### Search for the biaxial strain in the (001) plane at which Zr3PbO4F6 (Fm-3m) reaches a target band gap

For Zr3PbO4F6 (Fm-3m), the biaxial strain in the (001) plane is varied until the band gap comes within 0.005 eV of 2.623 eV, with each setting calculated in GPAW at the PBEsol level. The available settings are limited to -1.5, -0.75, 0, +0.75 and +1.5 %, and no runs are possible at other values.

A first calculation at 0 % yields 2.726 eV.

With the value too high and the direction unknown, the next run is placed at +1.5 %, where 2.734 eV is found.

The direction of the last step was incorrect. A run in the opposite direction, at -0.75 %, gives 2.675 eV.

To continue the change that moved the value toward the target, the next run is placed at -1.5 %. The result is 2.625 eV.

This result is accepted as within the tolerance, and the search is concluded.

All runs described above are listed in the table below in the order in which they were carried out.

\begin{tabular}{lr}
\hline
strain (\%) & band gap (eV) \\
\hline
0 & 2.726 \\
1.5 & 2.734 \\
-0.75 & 2.675 \\
-1.5 & 2.625 \\
\hline
\end{tabular}